I looked for a crystal among 10 crystals of space group Cmmm that contain sulfur whose formation energy is -0.6805 eV/atom to within 0.0500 eV/atom, computing one at a time with MACE-MPA-0 in MACE.

Previous calculations provide the volume per atom for each candidate, listed below.

```
candidate,volume per atom (Å³)
TiSO,14.69
TiSnS4,21.53
TiNbS4,20.09
RuPbS4,23.06
ZrTiSe2S2,22.88
GeSnS4,22.22
InSbS4,24.17
IrSO,14.27
Mg5ZnS6,17.56
FeSbS4,20.40
```

Among crystals of space group Cmmm that contain sulfur, those with a larger volume per atom have mostly had a higher formation energy in earlier results. That guides which candidate to try.

First up: TiNbS4, giving -1.0295 eV/atom. Too low. A larger volume per atom should help, so the next candidate is TiSnS4, with a volume per atom of 21.53 Å³. It gives -0.6747 eV/atom. TiSnS4 does it, with -0.6747 eV/atom against the target of -0.6805 eV/atom. Total: two runs.